Finding the share of Ge replaced by Sn that gives SiGe (Pmma) the lattice parameter a we want

This example shows how to search for the share of Ge replaced by Sn that brings the lattice parameter a of SiGe (Pmma) to 3.9495 Å, within 0.0100 Å. Each run is a PBE calculation in VASP. Only the following settings are available for the runs: 0, 25, 50, 75 and 100 %.

The first run, at 100 %, gives 4.2096 Å. Our first run sat at one end of the range of settings, and the value it gave was too high. The only way forward is towards the other end, so we try 75 % next and obtain 4.1542 Å. That step was in the right direction but fell short, so we continue to 25 %, which gives 4.0282 Å. We are getting closer, but not yet there. Going further, to 0 %, gives 3.9557 Å. That falls within the tolerance, and the search is complete.